At what pressure does the minimum direct gap of Rb2TaNbO6 (Pmm2) reach 1.829 eV, within 0.020 eV? Calculations with PBE in SIESTA answer this. The choice of setting is limited to 0, 5, 10 and 20 GPa.

Start at 0 GPa. This gives 2.433 eV.

The result is too high, and the first run sat at the edge of the range. So only one direction is left. Running 5 GPa gives 2.063 eV.

Assuming a straight line through the last two runs, the target falls at about 8.2 GPa. The nearest setting, 10 GPa, gives 1.874 eV.

The step helped but fell short. Continuing to 20 GPa gives 1.819 eV.

This meets the target, 1.829 eV, within the tolerance. The search took four runs.

Between the runs, interpolation gives about 18.18 GPa for exactly 1.829 eV.

Below is every run so far, listed in order of execution.

```
pressure (GPa)	minimum direct gap (eV)
0	2.433
5	2.063
10	1.874
20	1.819
```